### Searching among crystals of space group R3m for a crystal with a given density

Problem: which of 13 crystals of space group R3m has a density of 3.6 g/cm³, within 0.1 g/cm³? I calculate the density with r2SCAN+rVV10 in VASP 6.6.1, one candidate at a time.

I use the known mean atomic mass of the candidates, given in the following table.

| candidate | mean atomic mass (u) |
|---|---|
| BiSbTe2S | 124 |
| SiP | 30 |
| Ga2GeTe4 | 103 |
| Ge2Sb4Te5Se3 | 108 |
| GaBSbAs | 69 |
| GeSn4C3 | 73 |
| Ge2BiSbTe5 | 124 |
| SiGeSn2 | 85 |
| CdSnS2 | 74 |
| SnBiSbS4 | 83 |
| CdHgS2 | 94 |
| Si7Ge2C5 | 29 |
| GeSn2C2 | 67 |

Earlier results for crystals of space group R3m show that those with a higher mean atomic mass mostly have a higher density. I use this to choose the next candidate. First I calculate Ge2BiSbTe5: 6.6 g/cm³. The result is above the target. Next I try GeSn2C2, whose mean atomic mass is lower (67 u), and obtain 6.5 g/cm³. The value is too high, so the next candidate is Si7Ge2C5, with a lower mean atomic mass of 29 u. It yields 3.6 g/cm³. The result is within the tolerance, so this is the crystal I wanted.